### Search of crystals that contain niobium for a set value of formation energy

Calculations with HSE06 in the unnamed code are used to find, among 16 crystals that contain niobium, one whose formation energy is -0.985 eV/atom within 0.090 eV/atom. Candidates are taken one at a time.

The following table lists the mean nearest-neighbour distance of the candidates, drawn from calculations carried out earlier.

| candidate | mean nearest-neighbour distance (Å) |
|---|---|
| Nb2Mo3 (I4/mmm) | 2.731 |
| Ta2Nb4C3 (P-3m1) | 2.182 |
| Nb4CN3 (Fmm2) | 2.211 |
| TiNbSi (P-62m) | 2.568 |
| LiTaNbAgO6 (R3) | 1.969 |
| Rb2KTa2NbO9 (P3m1) | 2.079 |
| NbMo2Si6 (C222) | 2.536 |
| NbNiGe (P6_3mc) | 2.469 |
| TaNbAl10Pt4 (Cmmm) | 2.595 |
| NbAl5Ir2 (I4/mmm) | 2.586 |
| NbAs (I4_1md) | 2.607 |
| Nb3Co (Pm-3n) | 2.591 |
| NbGaN2 (P3m1) | 1.982 |
| Ta2NbVN4 (Pmm2) | 2.159 |
| Nb3Sn (Pm-3n) | 2.719 |
| ZrTiNbN3 (Imm2) | 2.158 |

Earlier results for crystals that contain niobium show that those with a larger mean nearest-neighbour distance mostly have a higher formation energy. This trend, which holds for crystals that contain niobium, guides the choice of candidates.

First, Rb2KTa2NbO9 is calculated, giving a formation energy of -2.621 eV/atom.

Since the result falls short of the target, Nb2Mo3 is chosen next for its larger mean nearest-neighbour distance of 2.731 Å. Its value is -0.145 eV/atom.

Joining the last two results by a straight line gives a mean nearest-neighbour distance of about 2.510 Å for the target. NbMo2Si6, with 2.536 Å, is the closest of those remaining and gives -0.536 eV/atom.

This is too high, so the next candidate has a smaller mean nearest-neighbour distance: NbNiGe, with 2.469 Å. It gives -0.511 eV/atom.

With NbNiGe the result moves the wrong way, so the mean nearest-neighbour distance is only a rough guide. The search continues from here. Since the result exceeds the target, Nb4CN3 is chosen next for its smaller mean nearest-neighbour distance of 2.211 Å. Its value is -1.044 eV/atom.

Being within the tolerance, this crystal satisfies the search, and no further candidates are examined.